Mean nearest-neighbour distance of KLaRu2O6 (P4/mmm) as a function of strain along [001] under uniaxial stress

This memo describes a search for the strain along [001] under uniaxial stress at which KLaRu2O6 (P4/mmm) has a mean nearest-neighbour distance of 2.1264 Å, with a tolerance of 0.0008 Å. The calculations use PBE in VASP. Only the following settings can be evaluated: -2.4, -1.2, 0, +1.2 and +2.4 %.

At 0 %, the initial run gives 2.1179 Å.

At this stage the result is too low. It is known that stretching a crystal usually moves its atoms apart. The search therefore moves to +2.4 %, where the value is 2.1263 Å. The result agrees with the target of 2.1264 Å within the tolerance, so no further runs are needed.